The task is to pick, from 13 crystals that contain aluminium, a crystal whose density is 9.45 g/cm³, give or take 0.30 g/cm³. Each candidate is calculated in turn with SevenNet-l3i5, using SevenNet 0.13.0.

Before we start, it helps to look at the known mean atomic mass of each candidate, listed below.

```
candidate       structure  mean atomic mass (u)
AlCuSb4O12           P2/m                 42.75
Sc4Al3GaIn2N10         Cm                 35.01
Li2Al3AuO6           C2/m                 32.32
AlCo2Mo            P4/mmm                 60.20
SrZrAl2O6           I-42m                 32.88
Sc4AlInN6            C2/m                 33.81
Al6NiRh3Ir2          Pmmm                 76.15
Y2Sc3AlN6            P3m1                 35.31
MnAlCo2           Heusler                 49.95
Al4AsP3               R3m                 34.47
K8LiAlP4             C2/m                 33.61
AlGa2InAs4             Cm                 72.62
Ta2Al3Ni         P6_3/mmc                 83.59
```

When we choose among the candidates, a pattern from earlier results helps. In crystals that contain aluminium, those with a higher mean atomic mass mostly also have a higher density.

Our first choice is Sc4AlInN6, and the calculation gives 4.97 g/cm³.

Since the value is too low, a crystal with a higher mean atomic mass is chosen next. This is AlGa2InAs4, with 72.62 u, and it gives 4.79 g/cm³.

This is further from the target than before, which the rule of thumb did not predict for AlGa2InAs4. Clearly, other things besides the mean atomic mass play a part. We keep searching. Since the value is too low, a crystal with a higher mean atomic mass is chosen next. This is Ta2Al3Ni, with 83.59 u, and it gives 9.39 g/cm³.

This lies close enough to 9.45 g/cm³, so the search ends with this crystal after three runs.